Among 11 palladium-doped crystals, we looked for a crystal whose substitution energy came to 10.816 eV, to within 0.080 eV, running PBEsol in VASP for one candidate at a time.

From earlier calculations we already had the distance to the site's neighbours of each candidate, listed below.

| candidate | crystal structure | defect | mean distance to neighbours (Å) |
|---|---|---|---|
| GaInTe2 | R-3m | Pd-doped, cell of 28 atoms | 2.8009 |
| Ag3Sn | Pmmn | Pd-doped, cell of 32 atoms | 2.9197 |
| NiRuSi2 | P4/mmm | Pd-doped, cell of 32 atoms | 2.6996 |
| HfO2 | I4_1/amd | Pd-doped, −0.5% biaxial strain in the (001) plane, cell of 30 atoms | 2.0053 |
| AlPt3 | P4/mbm | Pd-doped, cell of 32 atoms | 2.7217 |
| CoMo3B3 | Cmcm | Pd-doped, cell of 42 atoms | 2.1451 |
| AlNi6Cu | P4/mmm | Pd-doped, cell of 32 atoms | 2.5111 |
| TaNbRu6 | P4/mmm | Pd-doped, cell of 32 atoms | 2.7448 |
| Co3Ru | P6_3/mmc | Pd-doped, cell of 24 atoms | 2.5261 |
| SrAuSi3 | I4mm | Pd-doped, cell of 25 atoms | 2.4240 |
| PtRu | R-3m | Pd-doped, +1% biaxial strain in the (0001) plane, cell of 32 atoms | 2.7620 |

The choice was guided by earlier results for palladium-doped crystals, where those with a larger distance to the site's neighbours mostly had a lower substitution energy. The search began with Pd-doped CoMo3B3, at 1.348 eV. That was too low, so the next crystal had a smaller distance to the site's neighbours. It was Pd-doped HfO2, with 2.0053 Å, and it gave 10.817 eV. So this crystal was the one, and the search ended.